**Which strain along [0001] under uniaxial stress brings the band gap of Al3Ga2InN6 (P3m1) to a set value?**

We look for the strain along [0001] under uniaxial stress that brings the band gap of Al3Ga2InN6 (P3m1) to 2.53 eV, with a tolerance of 0.01 eV. Each run uses HSE06@PBE in GPAW. A separate PBEsol relaxation fixed the crystal structures before this step. For this task, you pick your runs from -3, -2, -1 and 0 % and from nothing else.

The first run, at 0 %, gives 2.34 eV. The first value is too low, and the setting behind it already lies at the edge of the range. The remaining candidates all lie on one side, and -2 % comes next. It yields 2.50 eV.

The last step went the right way but not far enough, so the next run goes further, to -3 %. It gives 2.57 eV. None of the available settings works. The results for -3 % and -2 % enclose the target of 2.53 eV, and both lie outside the tolerance. Of the two, -2 % comes closest with 2.50 eV. A linear estimate places the target at about -2.4 %.